For ScHf5 (P-62m), the aim is a density of 11.83 g/cm³, within 0.02 g/cm³, and the pressure needed for it is sought through calculations with PBE in GPAW 26.7.0. Runs could be performed at 0, 1, 2, 3 and 4 GPa and at no other settings.

To begin with, a run at 0 GPa gives 11.43 g/cm³. The value so far was too low. Since pressure raises the density, the next run moved to 2 GPa, which gave 11.66 g/cm³. Continuing in the same direction to 4 GPa gives 11.87 g/cm³, since the last step did not go far enough. Next comes 3 GPa, between 2 GPa and 4 GPa, whose results enclose the target. It gives 11.77 g/cm³. In the end, none of the available settings is suitable. The target of 11.83 g/cm³ sits between the results of 3 GPa and 4 GPa, neither of which is close enough. The best available is 4 GPa, at 11.87 g/cm³, while linear interpolation points to about 3.6 GPa.

The runs described above are collected in the table below, in the order in which they were carried out.

```
pressure (GPa)  density (g/cm³)
0                         11.43
2                         11.66
4                         11.87
3                         11.77
```